We look for the pressure at which Al3Ga2P5 (I-4m2) has a lattice parameter c of 27.863 Å, within 0.030 Å, using GFN1-xTB in tblite 0.8.0. We can run the calculations at 0, 1.5, 3, 4.5 and 6 GPa, and at no other settings.

Starting at 3 GPa, we get 27.469 Å.
Our value is too low. It is known that pressure usually shortens the lattice parameters. Following that, we try 0 GPa and obtain 27.843 Å.
This is within the tolerance, so the search ends here.